**Exercise: adjusting the pressure to set the density of Zn4SeS3 (P-43m)**

For Zn4SeS3 (P-43m), which pressure gives a density of 4.756 g/cm³, to within 0.030 g/cm³? Calculations with rSCAN, run in GPAW, will tell us. Calculations are possible at 0, 5, 10 and 15 GPa, but not at any setting in between.

Starting at 0 GPa, we obtain 4.491 g/cm³. Our value is too low. It is known that pressure raises the density, so the search continues with 10 GPa. This gives 4.979 g/cm³. A straight line through the last two runs reaches the target at about 5.4 GPa. The nearest available setting is 5 GPa, which gives 4.755 g/cm³. This is within the tolerance, so the search stops here.